### Finding the shear strain between [100] and [001] at which Ba2TiTaO6 (P4/mmm) reaches a chosen mean nearest-neighbour distance

Calculations with PBE in the unnamed code are used to find out which shear strain between [100] and [001] brings the mean nearest-neighbour distance of Ba2TiTaO6 (P4/mmm) to 2.1777 Å, to within 0.0004 Å. It should be kept in mind that runs are possible only at 0, +1.12, +2.25 and +3.38 %.

A first run is made at 0 %, and it gives 2.1837 Å. Since the first result was too high and it came from the setting at the very end of the range, the search had to move in the only direction left. This led to +2.25 %, which gave 2.1778 Å. With this value inside the tolerance, the search is finished.